A search among films with (110) faces for a chosen electron affinity

The question was which of 13 films with (110) faces has an electron affinity of 2.9 eV, within 0.1 eV. The electron affinity had to be calculated with HSE06 in VASP for one candidate at a time. Before these calculations, the structures were relaxed with PBEsol. For each candidate, the band gap has been calculated previously and is given in the following table.

| candidate | crystal structure | film | band gap (eV) |
|---|---|---|---|
| CsF(110) | rock salt | 17.1 Å | 5.73 |
| CdO(110) | rock salt | 6.7 Å | 0.65 |
| Al3Sb2P(110) | – | 13 Å, P at the surface | 1.23 |
| Al5B2N7(110) | – | 11 Å, B at the surface | 2.48 |
| ScInN2(110) | P4/mmm | 9.1 Å | 0.96 |
| InAlN2(110) | I-42d | 10.0 Å | 2.14 |
| MgGeAs2(110) | I-42d | 8.4 Å | 1.49 |
| Zn2SeO(110) | – | 8 Å, O at the surface | 1.63 |
| AlAs(110) | zinc blende | 16.1 Å | 1.68 |
| LiTeH(110) | Pmc2_1 | 7.4 Å | 3.71 |
| ZnCdTe2(110) | I-42d | 4.4 Å | 2.98 |
| SiO2(110) | – | 12 Å, O at the surface | 5.82 |
| BAs(110) | – | 12 Å, As at the surface | 0.88 |

The search was guided by a trend seen in earlier results for films with (110) faces, namely that a larger band gap mostly comes with a smaller electron affinity.

Starting with ScInN2(110), I obtained an electron affinity of 3.3 eV. As the value was too high, I moved to MgGeAs2(110), whose band gap of 1.49 eV is larger. It gave 4.1 eV. The value for MgGeAs2(110) departed from the target rather than approaching it. The band gap therefore cannot be all that matters, but the search continued. To bring the value down, the next crystal needed a larger band gap. I took ZnCdTe2(110), with 2.98 eV, and the result was 2.9 eV. This is the crystal I was looking for, so the search ends here.